**A search among crystals that contain silicon for a chosen formation energy**

The question was which of 11 crystals that contain silicon had a formation energy of −2.20 eV/atom, within 0.10 eV/atom. The formation energy was calculated with SevenNet-0 in SevenNet, one candidate at a time. Before the search, the mean atomic mass of every candidate was available. These values are listed in the table that follows.

```json
[
  {"candidate": "WMoSi3Ge", "structure": "Amm2", "mean atomic mass (u)": 72.8},
  {"candidate": "ZrHf2TiSi4", "structure": "Pm", "mean atomic mass (u)": 76.1},
  {"candidate": "SiGeO4", "structure": "P2_12_12", "mean atomic mass (u)": 27.5},
  {"candidate": "TiSi2SnO8", "structure": "Pmmm", "mean atomic mass (u)": 29.2},
  {"candidate": "CaSi2", "structure": "fluorite", "mean atomic mass (u)": 32.1},
  {"candidate": "SiGeSn2O8", "structure": "P1", "mean atomic mass (u)": 38.8},
  {"candidate": "Si2Sn2C", "structure": "R3m", "mean atomic mass (u)": 61.1},
  {"candidate": "TaSi3Ge4", "structure": "P-43m", "mean atomic mass (u)": 69.5},
  {"candidate": "Ni4PtSi10", "structure": "R-3m", "mean atomic mass (u)": 47.4},
  {"candidate": "Ti2TaSi2", "structure": "P4/mbm", "mean atomic mass (u)": 66.6},
  {"candidate": "K2La2SiC3O12", "structure": "Pm", "mean atomic mass (u)": 30.6}
]
```

In choosing among the candidates, use was made of earlier results for crystals that contain silicon: those with a higher mean atomic mass had mostly shown a higher formation energy.

1. The search began with Ti2TaSi2, which gave −0.78 eV/atom.
2. As the value was above the target, SiGeSn2O8 was calculated next, having a lower mean atomic mass, 38.8 u. It gave −1.78 eV/atom.
3. This was too high, so a crystal with a lower mean atomic mass was taken next: K2La2SiC3O12, whose mean atomic mass was 30.6 u. It gave −2.27 eV/atom.

This crystal matched the target, and the search was complete after three runs.